# Finding a target volume per atom among crystals of space group Imma that contain oxygen

Among 12 crystals of space group Imma that contain oxygen, we look for a volume per atom of 12.7 Å³, within 0.1 Å³. Calculations with PBE+U in VASP test the candidates one after another. The mean atomic mass of each candidate is already known:

| candidate | mean atomic mass (u) |
|---|---|
| TiCrAg2O4 | 47 |
| GaFeNiO4 | 35 |
| VTlW2O8 | 63 |
| LiZrFeO4 | 31 |
| CrFe2O4 | 33 |
| MnTlNiO4 | 55 |
| VFeAgO4 | 40 |
| Li2CrNiO4 | 24 |
| ZnCrCoO4 | 34 |
| VCrFeO4 | 32 |
| NaCrRhO4 | 35 |
| Gd2GaSbO7 | 56 |

A rule from earlier results applies to crystals of space group Imma that contain oxygen. Those with a higher mean atomic mass mostly have a larger volume per atom. So the mean atomic mass guides the choice. We start with LiZrFeO4. The result is 12.1 Å³. Too low. We move to a higher mean atomic mass and pick GaFeNiO4 (35 u). The result is 10.7 Å³. GaFeNiO4 did not follow the trend. Its result lies further from the target. Clearly mean atomic mass is only part of the picture. The search goes on. Since the value is too low, the next crystal needs a higher mean atomic mass. MnTlNiO4 has a mean atomic mass of 55 u. Its calculated value is 12.4 Å³. Next comes a linear estimate: a mean atomic mass of about 59 u. That points to Gd2GaSbO7, whose mean atomic mass is 56 u. It gives 12.8 Å³. It meets the tolerance. This crystal is the answer, found after four runs.